**Finding the share of S replaced by Te that gives GaS (single layer) a chosen mean nearest-neighbour distance**

Here we search for one setting. What share of S replaced by Te brings the mean nearest-neighbour distance of GaS (single layer) to 2.37 Å? We accept any result within 0.01 Å. The runs use GPAW with PBE. The available settings are 0, 25, 50, 75 and 100 %. No values in between can be computed here.

Our starting point is 25 %. There the value is 2.42 Å. The value is above the target. With a single point we cannot yet see the direction. We try 0 %. The result is 2.37 Å. This is within the tolerance, and the search ends. In total we made two runs.